### Volume per atom of Ga2In3P5 (I-4m2) as a function of share of In replaced by Al

Calculations with PET-OMAD-S in UPET are used to find the share of In replaced by Al at which Ga2In3P5 (I-4m2) attains a volume per atom of 21.176 Å³, to within 0.100 Å³. Runs can be carried out at 0, 33.3, 66.7 and 100 %, and at no other setting.

The search begins at 33.3 %, where the result is 22.214 Å³.

The result lies above the target. Since one run alone does not indicate the direction, a second run follows at 66.7 %, giving 21.241 Å³. The result therefore matches the target of 21.176 Å³ within the tolerance, and no further runs are needed.